Calculations with rev-vdW-DF2 in VASP are used to find the strain along [1-100] under uniaxial stress at which the transverse strain of SnSb2Te4 (R-3m) equals -0.327 % within 0.050 %. Only the settings -1.5, -0.75, +0.75 and +1.5 % are available for calculation, and no values in between can be run.

The first run, at +0.75 %, gives -0.235 %. It is known that a crystal that is stretched in one direction usually shrinks across it. Because the current value is too high, the next run used +1.5 % and obtained -0.492 %. The search ends without a match. The target of -0.327 % lies between the results for +0.75 % and +1.5 %, which are adjacent settings, yet both miss the tolerance. Of the two, +0.75 % comes closest with -0.235 %. Linear interpolation puts the target near +1.02 %.